**Exercise: the pressure that gives WP (Pnma) a chosen density**

Exercise: at which pressure does the density of WP (Pnma) reach 12.361 g/cm³, within 0.030 g/cm³? Calculations with PBE in the unnamed code answer this. Only the settings 0, 3, 6 and 12 GPa can be used for runs.

Run 1, at 6 GPa, gives 12.457 g/cm³.

Because pressure raises the density, a result that is too high calls for 3 GPa next. It gives 12.299 g/cm³.

Between 3 GPa and 6 GPa the result passes 12.361 g/cm³, but no available setting lies within the tolerance. Best: 3 GPa, giving 12.299 g/cm³. A straight line through the two results gives about 4.2 GPa for 12.361 g/cm³.